Search over 9 crystals of space group I4/mmm. Target volume per atom: 14.4 Å³ within 0.8 Å³. Each candidate is a separate PET-OMat-S calculation in UPET 0.3.1. Known mean atomic mass of each candidate:

| candidate | mean atomic mass (u) |
|---|---|
| BaAg2S2 | 83.44 |
| CuPdSn | 96.23 |
| BaCrSb2 | 108.21 |
| InPd4Sn2Sb | 112.46 |
| CoIr2Si6 | 67.99 |
| Rb2HgPdI6 | 123.93 |
| CuPt3 | 162.20 |
| HfV2CN2 | 53.40 |
| TaV2N3 | 54.14 |

Earlier results for crystals of space group I4/mmm show a trend. Those with a higher mean atomic mass mostly have a larger volume per atom. This guides the choice of the next candidate. First: BaAg2S2. Result: 23.2 Å³. Too high. So the next pick has a lower mean atomic mass. TaV2N3, with 54.14 u, gives 9.7 Å³. Drawing a straight line through the last two results gives a mean atomic mass of about 64.34 u. CoIr2Si6, at 67.99 u, is the nearest candidate left. Its result is 14.7 Å³. This is the crystal the search was for. The search ends.